### Finding the share of Te replaced by Se that gives GeTe (single layer) a chosen ionisation energy

The question here is which share of Te replaced by Se sets the ionisation energy of GeTe (single layer) to 4.26 eV, within 0.02 eV, and we answer it with PBE calculations in VASP. Only the settings 0, 37.5, 50, 75 and 100 % are open to calculation.

At 100 %, the first run yields 4.52 eV. A first result above the target at the outermost setting leaves only one direction open. The search therefore turns to 75 % and finds 4.43 eV. From a linear estimate through the last two runs, the target lies at about 28 %. The closest setting we can use is 37.5 %, which gives 4.32 eV. The last two runs, joined by a straight line, point to about 17 %. At 0 %, the nearest available setting, the result is 4.22 eV. Neither 0 % nor 37.5 % gives a result within the tolerance, although the target of 4.26 eV lies between them and no setting exists in between. The nearest result belongs to 0 %, with 4.22 eV, and a straight line through both results meets the target at approximately 15 %.

The table below lists every run described above in the order in which it was made.

| share replaced (%) | ionisation energy (eV) |
|---|---|
| 100 | 4.52 |
| 75 | 4.43 |
| 37.5 | 4.32 |
| 0 | 4.22 |